The biaxial strain in the (001) plane at which the density of RuSi (P2_13) reaches 8.212 g/cm³, within 0.008 g/cm³, is sought by calculations with PBE in GPAW 26.7.0. No settings other than -2.25, -1.5, -0.75 and 0 % were considered in the runs.

A first run at 0 % gives 8.058 g/cm³. So far the value is too low. -1.5 % is tried next, since stretching a crystal usually lowers its density. It gives 8.161 g/cm³. The target is estimated at about -2.24 % by a straight line through the last two points. A run at -2.25 %, the nearest available setting, gives 8.209 g/cm³. The target is thus met within the tolerance after three runs.

The table below gives every run in the order performed.

```
strain (%)  density (g/cm³)
0                     8.058
-1.5                  8.161
-2.25                 8.209
```